A crystal with a chosen density among crystals of two elements

Which of 9 crystals of two elements has a density of 7.07 g/cm³, within 0.20 g/cm³? The density was calculated with revPBE+D3(BJ) in CP2K 2026.2, one candidate at a time. We already know the mean atomic mass for all candidates, as shown below.

\begin{tabular}{lrr}
\hline
candidate & structure & mean atomic mass (u) \\
\hline
LaHg2 & P6/mmm & 180.03 \\
Al2O3 & Cmcm & 20.39 \\
InTe & P6\_3/mmc & 121.21 \\
Rb2S & antifluorite & 67.67 \\
AlN & rock salt & 20.49 \\
CO2 & Ima2 & 14.67 \\
Sb8Te9 & R-3m & 124.85 \\
InN & wurtzite & 64.41 \\
CaSe & rock salt & 59.52 \\
\hline
\end{tabular}

For crystals of two elements, previous calculations suggest a simple rule: where the mean atomic mass is higher, the density is mostly higher. The next candidate is picked accordingly.

The search begins with CO2, which gives 2.59 g/cm³. The value falls short, which points to a crystal with a higher mean atomic mass. Next is InTe (121.21 u), giving 5.76 g/cm³. The last two results, joined by a straight line, suggest a mean atomic mass of about 165.24 u. The nearest candidate still available is LaHg2 at 180.03 u. It gives 11.80 g/cm³. A straight-line estimate through the last two results lands at a mean atomic mass of about 133.97 u. Since Sb8Te9, at 124.85 u, is closest among the rest, it was run next and gave 6.74 g/cm³. No match found. The guiding rule and the data gathered point to a mean atomic mass from 124.85 u to 180.03 u, and none of the remaining candidates has one in that interval. Closest so far: Sb8Te9, with 6.74 g/cm³.